Among 15 crystals that contain lithium, one with a band gap of 3.009 eV is sought. The tolerance is 0.200 eV. Candidates are calculated one after the other with HSE06@PBE in GPAW 26.7.0. The crystal structures were relaxed beforehand with PBEsol. Known values of the mean atomic mass for the candidates are these.

| candidate | structure | mean atomic mass (u) |
|---|---|---|
| Li8SiGeO8 | Amm2 | 15.8 |
| Li3Sb | P6_3/mmc | 35.6 |
| LiBiO3 | R-3c | 52.8 |
| Na3Li3I2Cl4 | P2/m | 40.4 |
| Li2As2C | I4/mmm | 35.1 |
| SrLiP | P-62m | 41.8 |
| Li6NbAsO8 | P2 | 21.1 |
| RbLiTa2O6 | Fm-3m | 55.0 |
| K2LiBiCl6 | P4/mmm | 50.7 |
| Li4ICl3 | Pm-3m | 32.6 |
| LiBiO3 | R-3 | 52.8 |
| Li3AgC2O6 | P1 | 20.7 |
| LiSbS2 | R-3m | 48.2 |
| LiAg2PS4 | I-42m | 47.7 |
| Li2SeO4 | Cmcm | 22.4 |

The candidates are crystals that contain lithium. For such crystals that contain lithium, earlier results link a higher mean atomic mass with a smaller band gap in most cases. The choice relies on this link.

1. The search starts with Li8SiGeO8. The result is 6.497 eV.
2. This lies above the target. The search moves to a higher mean atomic mass. The candidate is Na3Li3I2Cl4 (40.4 u), and it gives 3.969 eV.
3. A straight line through the last two results puts the target at a mean atomic mass of about 49.7 u. Of the remaining candidates, K2LiBiCl6 comes nearest, at 50.7 u. It gives 2.170 eV.
4. A linear estimate from the last two results points to a mean atomic mass near 45.9 u. The closest candidate left is LiAg2PS4, with 47.7 u. Its result is 2.873 eV.

It matches the target of 3.009 eV. The search stops after four runs.